Finding the right thickness of a film with (010) faces for a chosen electron affinity in Li2O (Pnma)

At which thickness of a film with (010) faces does the electron affinity of Li2O (Pnma) reach 1.00 eV, to within 0.01 eV? Calculations with HSE12s in VASP can answer that. Before these calculations, the crystal structures had been relaxed with HSE06. Not every setting is open to calculation. Runs can be carried out at 4.6, 6.2, 7.7 and 9.3 Å only.

Starting at 4.6 Å, the calculation gives 1.07 eV.

With the first run at a limit of the range and its value too high, the remaining candidates all lie on one side. Trying 7.7 Å next gives 0.98 eV.

With the target somewhere between the runs at 4.6 Å and 7.7 Å, a calculation at 6.2 Å follows and yields 1.00 eV.

Close enough: the search is complete.

The table that follows gathers every run in this search, from first to last.

| thickness (Å) | electron affinity (eV) |
|---|---|
| 4.6 | 1.07 |
| 7.7 | 0.98 |
| 6.2 | 1.00 |